The question is which strain along [010] under uniaxial stress brings the density of TaNbO5 (C2/m) to 5.773 g/cm³, within 0.009 g/cm³. Runs with PET-OMat-S in UPET are used to find it. Each calculation must use one of the settings -2, -1, 0, +1 and +2 %. Settings outside this list are not available.

The search begins at 0 %, which gives 5.875 g/cm³. The value obtained so far was too high. It is known that stretching a crystal usually lowers its density. The next run therefore used +2 %, on the side this points to. It gave 5.774 g/cm³. With this result, the target of 5.773 g/cm³ is met within the tolerance. The search is complete.